Biaxial strain in the (0001) plane as a control on the density of Co2Ni2RuSi10 (R-3m)

Using PBE in VASP 6.6.1, we look for the biaxial strain in the (0001) plane that brings the density of Co2Ni2RuSi10 (R-3m) to 5.225 g/cm³, allowing a tolerance of 0.010 g/cm³. It should be kept in mind that the calculations were restricted to -2, -1, 0, +1 and +2 %.

Starting at 0 %, the result is 5.088 g/cm³. The current value is too low, and the physics offers a clear guide here: stretching a crystal usually lowers its density. Following this, the search turns to -1 %, where the value is 5.160 g/cm³. Fitting a straight line to the last two results gives an estimate of about -1.9 %. The nearest available choice is -2 %, where the calculation returns 5.230 g/cm³. That result is close enough to the target, so no further runs are needed. In total the search took three runs.